## Searching among crystals that contain germanium for a prescribed isotopically pure lattice thermal conductivity at 300 K

Using PET-OMAD-S in UPET 0.3.1, we calculate the isotopically pure lattice thermal conductivity at 300 K of 11 crystals that contain germanium in sequence until one reaches 17 W/(m K) within 1 W/(m K).

Known values of mean atomic mass for the candidates are as follows.

| candidate | structure | mean atomic mass (u) |
|---|---|---|
| Si4GeSn | I-4m2 | 50.61 |
| Si3GeO8 | C2/m | 23.74 |
| ZnGeAs2 | I-42d | 71.96 |
| GeSn3O8 | Cmmm | 46.40 |
| ZrPtGe | half-Heusler | 119.64 |
| Si7GeC8 | F-43m | 22.83 |
| Si9Ge | Imm2 | 32.54 |
| Ge11Pb3 | R3m | 101.47 |
| Si3Ge11 | R3m | 63.08 |
| GeO2 | Pbcn | 34.88 |
| Si7Ge5 | P3m1 | 46.65 |

Prior data on crystals that contain germanium link a higher mean atomic mass with a lower isotopically pure lattice thermal conductivity at 300 K in most cases. This relation directs the search.

We start with GeSn3O8, which gives 26 W/(m K).

This is too high, so a crystal with a higher mean atomic mass follows: Si4GeSn, with 50.61 u. It gives 30 W/(m K).

Contrary to the expected trend, Si4GeSn moves the result away from the target. The mean atomic mass is clearly not the whole story. Since the value lies above the target, we choose Si3Ge11, a crystal with a higher mean atomic mass (63.08 u). It returns 32 W/(m K).

Against expectation, the value for Si3Ge11 moved away from the target, showing that mean atomic mass is not all that counts. To lower the result, the search moves to a higher mean atomic mass with ZnGeAs2 (71.96 u), which gives 17 W/(m K).

With the target of 17 W/(m K) met, this crystal is the one sought, found after four runs.